**Picking one of the crystals that contain germanium by its density of states near the Fermi level**

We want to find, among 11 crystals that contain germanium, one whose density of states near the Fermi level is 0.38 states/eV per atom to within 0.01 states/eV per atom. Each candidate is calculated in turn with rSCAN in GPAW 26.7.0. Before these calculations, all structures were relaxed with rev-vdW-DF2. We already have the mean atomic mass for all candidates, and it is listed here.

```
candidate           mean atomic mass (u)
ScGaGe2Te5 (P3m1)                  99.77
Si4Ge2SnC3 (P3m1)                  41.23
GaGe2SbTe5 (P3m1)                 108.30
Si4Ge2PbC3 (P3m1)                  50.08
Ga2Ge2Se5 (P-3m1)                  75.51
CdGe2SnTe5 (P3m1)                 112.71
Si4GeC3 (P3m1)                     27.63
GeSnTe2 (P4mm)                    111.63
Si3Ge2Sn2C3 (P3m1)                 50.30
ZnGe2SnTe5 (P3m1)                 107.48
Ga2Ge2Te5 (P-3m1)                 102.52
```

For crystals that contain germanium, earlier results suggest that the mean atomic mass and the density of states near the Fermi level mostly rise together, so those with a higher mean atomic mass tend to have a higher density of states near the Fermi level. This guides the choice.

For Ga2Ge2Te5, the first candidate, the calculation yields 0.34 states/eV per atom.

Because the result is too low, we choose GeSnTe2 next, whose mean atomic mass of 111.63 u is higher. Its value is 0.38 states/eV per atom.

This is the crystal we were looking for, so the search ends here, after two runs.